Among 8 films that contain oxygen, we seek one with an electron affinity of 3.39 eV to within 0.10 eV, calculating the electron affinity with PBE0 in the unnamed plane-wave code for one candidate at a time. Structural relaxation was carried out beforehand at the r2SCAN level.

For each candidate, the band gap is already available from earlier calculations and is reported below.

\begin{tabular}{lrrr}
\hline
candidate & crystal structure & film & band gap (eV) \\
\hline
SrBiClO2(100) & Cmcm & 11.4 Å & 3.6 \\
Sr2GaSbO6(100) & I4/m & 11.0 Å & 3.3 \\
CdSnO3(11-20) & R-3 & 11.0 Å & 3.3 \\
NbAlO4(010) & Pbcn & 16.9 Å & 4.9 \\
ZrSO(100) & P4/nmm & 10.7 Å & 3.1 \\
KSbO3(10-11) & R-3 & 18.2 Å & 5.0 \\
YPO4(110) & I4\_1/amd & 12.2 Å & 7.2 \\
Zn2SiO4(010) & Pbam & 4.7 Å & 4.1 \\
\hline
\end{tabular}

Among films that contain oxygen, previous calculations show that a larger band gap generally accompanies a smaller electron affinity. The selection is informed by this correlation. We begin with CdSnO3(11-20), for which the electron affinity is 4.87 eV. As this exceeds the target, a crystal with a larger band gap is chosen next: NbAlO4(010), with 4.9 eV, which gives 3.33 eV. Agreement with 3.39 eV is achieved within the tolerance, identifying this crystal as the one sought.